At which biaxial strain in the (10-10) plane does the volume per atom of NbN (WC type) reach 10.543 Å³, within 0.030 Å³? We answer this with PBE calculations in VASP. Runs can be performed at -3.6, -2.4, -1.2 and 0 %, but not at any intermediate setting.

Starting at 0 %, we obtain 10.928 Å³. Given that stretching a crystal usually gives it more volume, we step from a result that is too high to -1.2 %. There we find 10.744 Å³. Drawing a straight line through the latest two points puts the target near -2.5 %. At -2.4 %, the closest setting, the result is 10.560 Å³. This matches the target of 10.543 Å³ within the tolerance, so the search ends.

Here is the full list of runs, in the same order as they were made.

```
strain (%)  volume per atom (Å³)
0                         10.928
-1.2                      10.744
-2.4                      10.560
```